For Ni3PtSi3Ge (Pm), we look for the strain along [001] under uniaxial stress at which the density comes to 8.112 g/cm³, allowing a deviation of 0.008 g/cm³. Each run uses PBE in the unnamed plane-wave code. Calculations are available only at the following settings: -3, -1.5, 0, +1.5 and +3 %.

At 0 %, the first result is 8.161 g/cm³. The value so far is too high. Because stretching a crystal usually lowers its density, the next setting should lie on the side this indicates, so we try +3 %. It gives 8.080 g/cm³. A straight line through the last two runs reaches the target at about +1.8 %. The nearest available setting is +1.5 %, which gives 8.117 g/cm³. That value lies close enough to the target of 8.112 g/cm³, and the search stops after three runs.

Gathered in one place, the runs of this exercise are listed below in the sequence in which they were made.

\begin{tabular}{lr}
\hline
strain (\%) & density (g/cm³) \\
\hline
0 & 8.161 \\
3 & 8.080 \\
1.5 & 8.117 \\
\hline
\end{tabular}